The task is to pick, from 13 crystals of space group P-3m1 that contain aluminium, a crystal whose product of resistivity and mean free path is 18.715 ×10⁻¹⁶ Ω m², give or take 0.300 ×10⁻¹⁶ Ω m². Each candidate is calculated in turn with r2SCAN, using the unnamed plane-wave code.

The table below lists the volume per atom of each candidate, known from earlier calculations.

| candidate | volume per atom (Å³) |
|---|---|
| AlCo2Ge2 | 13.23 |
| Al2CuRu3 | 13.05 |
| Al3Cu2 | 14.53 |
| AlCu2Pt | 13.41 |
| Y3Mg2Al | 26.00 |
| TiAl3Ni2 | 13.38 |
| Al2Cu | 14.28 |
| Al3Pt2 | 15.94 |
| Al3Pd2 | 15.89 |
| SrAl2Ga2 | 24.02 |
| TiAl | 16.66 |
| Al3NiRh2 | 12.83 |
| Al3Ni2 | 13.52 |

Earlier calculations on crystals of space group P-3m1 that contain aluminium show a trend that guides our choice: crystals of this kind with a larger volume per atom mostly have a larger product of resistivity and mean free path.

To begin, we calculate Al3Ni2 and obtain a product of resistivity and mean free path of 14.296 ×10⁻¹⁶ Ω m². Too low, so next comes TiAl with a larger volume per atom of 16.66 Å³, giving 11.030 ×10⁻¹⁶ Ω m². This is further from the target than before, which the rule of thumb did not predict for TiAl. Clearly, other things besides the volume per atom play a part. We keep searching. Since the value is too low, a crystal with a larger volume per atom is chosen next. This is Y3Mg2Al, with 26.00 Å³, and it gives 18.652 ×10⁻¹⁶ Ω m². This falls within the tolerance, so the search is complete after three runs, and this crystal is our answer.